Calculations with PBEsol in VASP serve to locate the strain along [11-20] under uniaxial stress at which Ti2Nb3CrN6 (P3m1) reaches a uniaxial stress of 3.782 GPa, within 0.800 GPa. The available settings were limited to -2, -1, +1 and +2 %.

A first run is made at −2 % and gives −7.766 GPa.

So far the result is too low, and because more stretching needs more tensile stress, the search moves to −1 %. There the calculation gives −3.960 GPa.

The last two runs, joined by a straight line, point to about +1.0 %. The run is made at +1 %, the nearest available setting, with a result of 3.746 GPa.

With this value inside the tolerance, the search stops after three runs.